I search for the share of Mg replaced by Ca that gives MgTe2 (Pa-3) a density of 4.516 g/cm³, within 0.030 g/cm³. The runs use SevenNet-0 in SevenNet. I can run the calculations at 0, 25, 50, 75 and 100 % and at no other settings.

At 75 %, the first run comes out at 4.661 g/cm³. Too high so far, and one point does not show which way to move. A second run at 50 % gives 4.844 g/cm³. Drawing a straight line through the last two results, I expect the target near 95 %. I run the nearest available setting, 100 %, and get 4.508 g/cm³. It falls within the tolerance, which ends the search after three runs.